Which of 9 crystals of space group P4/mmm that contain copper has a density of 8.2 g/cm³, within 0.3 g/cm³? We compute the density one candidate at a time with PET-OMat-S in UPET 0.3.1.

Each candidate with its known mean atomic mass:

```
candidate  mean atomic mass (u)
GaCuTe2                   97.12
Zn2NiCu                   63.25
GaCuSe2                   72.80
GaCuS2                    49.35
InCu2Au                  109.72
CuRu7                     96.38
MgCuBiBr                  94.18
Al5Ni3Cu2                 43.81
Al4NiCu                   38.36
```

Earlier results show that, for crystals of space group P4/mmm that contain copper, the density is mostly higher when the mean atomic mass is higher. This guides which candidate comes next. The first candidate is Al5Ni3Cu2, with a density of 5.8 g/cm³. Since the value is too low, we pick Zn2NiCu with its higher mean atomic mass (63.25 u) and obtain 8.4 g/cm³. The result is within tolerance, so this is the crystal sought, and the search ends after two runs.